The question is which of 12 crystals that contain tungsten reaches a formation energy of −2.50 eV/atom, within 0.10 eV/atom. I compute the candidates one by one with LDA in SIESTA.

The mean nearest-neighbour distance of each candidate is known from earlier calculations and is listed below.

```
candidate,mean nearest-neighbour distance (Å)
FeW3 (Fm-3m),2.650
HfTi2WSi4 (Pm),2.470
NbWO5 (I4mm),1.861
TaCr2W2 (I4/mmm),2.604
In2W2SiP (Amm2),2.560
IrW (P4/mmm),2.736
WTeSe (P-6m2),2.632
Ta2IrW (Heusler),2.739
WSe2 (P4_2/mnm),2.480
HfWO5 (I4mm),1.857
Nb2WMoS8 (Cm),2.406
AlCuW (Imma),2.509
```

My choice was guided by earlier results for crystals that contain tungsten. In these, a larger mean nearest-neighbour distance mostly comes with a higher formation energy.

1. HfWO5 comes first, and its formation energy is −2.88 eV/atom.
2. To bring the value up, I pick NbWO5, with a larger mean nearest-neighbour distance (1.861 Å), and get −2.54 eV/atom.

This is the crystal I was looking for.